**Screening of crystals of space group R-3 for a target maximum zone-centre phonon frequency without LO shift**

Among 11 crystals of space group R-3, a crystal with a maximum zone-centre phonon frequency without LO shift of 371.3 cm⁻¹, within 30.0 cm⁻¹, is sought. Candidates are calculated one after the other with PET-OMAD-S in UPET.

Values of volume per atom from earlier calculations are given below for each candidate.

\begin{tabular}{lr}
\hline
candidate & volume per atom (Å³) \\
\hline
Li2TaAsO6 & 9.7 \\
NbAl10W & 15.5 \\
ZrWH2O6 & 9.1 \\
InAg6AuS4 & 19.4 \\
KSbO3 & 15.5 \\
ZnSiO3 & 9.0 \\
CrW3O12 & 12.6 \\
ZrCu2WO6 & 11.1 \\
InCu6AuS4 & 15.5 \\
CdPtF6 & 14.0 \\
NaSbO3 & 13.2 \\
\hline
\end{tabular}

The selection is guided by a trend seen in earlier results for crystals of space group R-3: where the volume per atom is larger, the maximum zone-centre phonon frequency without LO shift is mostly lower. A first calculation was made for Li2TaAsO6, giving 860.6 cm⁻¹. The last result lies above the target, which points to a crystal with a larger volume per atom. NbAl10W, at 15.5 Å³, produces 386.3 cm⁻¹. This crystal is therefore taken to be the one sought, and the search is concluded after two runs.